For Ti3VSi8 (Amm2), the task is to find the biaxial strain in the (001) plane at which the density equals 4.129 g/cm³ to within 0.006 g/cm³. The runs below are PET-OMat-S calculations done in UPET. You may choose only among -2.4, -1.6, -0.8 and 0 %, since no other settings can be run.

As a starting point, we take -0.8 %. The result is 4.170 g/cm³. At this point the value is too high. It is known that stretching a crystal usually lowers its density, so the search moves to 0 %. The result there is 4.129 g/cm³. With this result close enough to 4.129 g/cm³, the search ends after two runs.